We search 12 crystals with the zinc-blende structure for a crystal whose band gap is 2.8 eV to within 0.1 eV. Each candidate is calculated separately with r2SCAN, using VASP. The atomic positions and cell shapes had already been relaxed with PBEsol, not with the method used for these calculations.

The table gives the known mean atomic mass of every candidate.

```
candidate	mean atomic mass (u)
AlAs	51.0
SiSn	73.4
NiAs	66.8
GaP	50.3
GaBi	139.4
ZnS	48.7
BP	20.9
IrSi	110.2
AlP	29.0
BeSe	44.0
ZnSe	72.2
CuI	95.2
```

Earlier results for crystals with the zinc-blende structure show that those with a higher mean atomic mass mostly have a smaller band gap, and we use this to guide the choice. First, GaBi is calculated, with a result of 0.0 eV. The result is too low. Going to a lower mean atomic mass leads us to ZnS (mean atomic mass 48.7 u), with a result of 2.8 eV. This crystal therefore meets the target of 2.8 eV, and the search is complete.